### The maximum zone-centre phonon frequency without LO shift of PbSe (rock salt) as a function of strain along [001] under uniaxial stress: locating a target value

We want to find the strain along [001] under uniaxial stress at which PbSe (rock salt) has a maximum zone-centre phonon frequency without LO shift of 84.4 cm⁻¹, to within 2.0 cm⁻¹. The calculations are done with PBEsol in VASP 6.6.1. The runs can only be carried out at the following settings: -3, -2, -1 and 0 %.

We start at 0 % and obtain 49.5 cm⁻¹. We started at the edge of the range of settings, and the value obtained there falls short of the target. This leaves only one side open. The second step therefore takes -1 %, and the calculation returns 63.0 cm⁻¹.

From a linear estimate through the two most recent runs, the target should lie at about -2.6 %. The next run is at -3 %, the nearest available setting, and gives 89.1 cm⁻¹. At -3 % and -1 % we are on opposite sides of the target, so -2 %, which lies between them, comes next. It yields 77.6 cm⁻¹. Result of the search: no setting found. Neighbouring settings -3 % and -2 % give values on either side of the target of 84.4 cm⁻¹, and both are outside the tolerance. Closest setting: -3 %, at 89.1 cm⁻¹. Linear estimate for the target: about -2.6 %.